Crystals that contain antimony screened by formation energy

Aim: to find which of 17 crystals that contain antimony has a formation energy of -1.1535 eV/atom, within 0.0400 eV/atom. The formation energy is calculated with HSE06 in the unnamed plane-wave code, one candidate at a time.

The table below lists the volume per atom of each candidate, taken from earlier calculations.

```
candidate   structure  volume per atom (Å³)
In6Sb3As2P         Cm                  31.2
Al6SbAsP4        C222                  22.2
In6SbAsP4        C222                  27.6
LiLuRhSb        F-43m                  17.4
AlSb             Cmcm                  23.4
CdSbO3             R3                  13.6
In6Bi2Sb3P         Cm                  34.4
Ga6SbAsP4        C222                  22.1
AlInSbAs         P3m1                  28.8
Al4SbAs3        Pm-3m                  19.5
Al4Sb3As        Pm-3m                  22.0
Zn2Sn2Sb3P         C2                  29.2
AlGaInSb3          Cm                  31.0
LiYRhSb         F-43m                  17.9
LiScRhSb        F-43m                  16.2
Ga4SbAs3           Cm                  24.4
Li9BiSb2         Immm                  17.7
```

Among crystals that contain antimony, earlier calculations indicate that a larger volume per atom usually goes with a higher formation energy, and the search is guided accordingly.

Candidate 1: Li9BiSb2. Result: -0.6959 eV/atom. Too high. Moving to a smaller volume per atom, the search takes CdSbO3, whose volume per atom is 13.6 Å³, and obtains -1.1743 eV/atom. This crystal is therefore the one sought, and no further candidates are examined.